The task is to pick, from 12 crystals of space group Ia-3, a crystal whose volume per atom is 21.40 Å³, give or take 0.60 Å³. Each candidate is calculated in turn with PET-MAD-S 1.6, using UPET.

For each candidate, the mean atomic mass is already available. The table below lists it.

<table>
<tr><th>candidate</th><th>mean atomic mass (u)</th></tr>
<tr><td>La2O3</td><td>65.16</td></tr>
<tr><td>Al2O3</td><td>20.39</td></tr>
<tr><td>Y2O3</td><td>45.16</td></tr>
<tr><td>Si</td><td>28.09</td></tr>
<tr><td>C</td><td>12.01</td></tr>
<tr><td>Ga2O3</td><td>37.49</td></tr>
<tr><td>Ge</td><td>72.63</td></tr>
<tr><td>Al</td><td>26.98</td></tr>
<tr><td>Sc2O3</td><td>27.58</td></tr>
<tr><td>Sn</td><td>118.71</td></tr>
<tr><td>In2O3</td><td>55.53</td></tr>
<tr><td>Lu2O3</td><td>79.59</td></tr>
</table>

Earlier calculations on crystals of space group Ia-3 show a trend that guides our choice: crystals of this kind with a higher mean atomic mass mostly have a larger volume per atom.

To begin, we calculate Y2O3 and obtain a volume per atom of 14.96 Å³.

Too low, so next comes Ge with a higher mean atomic mass of 72.63 u, giving 21.20 Å³.

That is within the tolerance, which means we have found the crystal we wanted.